Effect of thickness of a film with (11-20) faces on the mean nearest-neighbour distance of VMoN2 (P-6m2)

Calculations with PET-OMAD-S, performed in UPET 0.3.1, are used to determine the thickness of a film with (11-20) faces at which VMoN2 (P-6m2) attains a mean nearest-neighbour distance of 1.9690 Å, within 0.0050 Å. Results may be obtained at 4.2, 5.7, 7.1 and 8.5 Å, but not at intermediate or other settings.

The initial run is made at 8.5 Å and gives 2.0053 Å. At the limit of the range the value obtained was higher than required. The search therefore moves inward to 7.1 Å, for which the calculation gives 1.9913 Å. The next run continues in the same direction, to 4.2 Å, as the last step did not go far enough. It gives 1.9135 Å. Since the target falls between the values at 4.2 Å and 7.1 Å, a run is made at 5.7 Å, which lies between these settings. It yields 1.9671 Å. This result lies within the tolerance, and the search ended.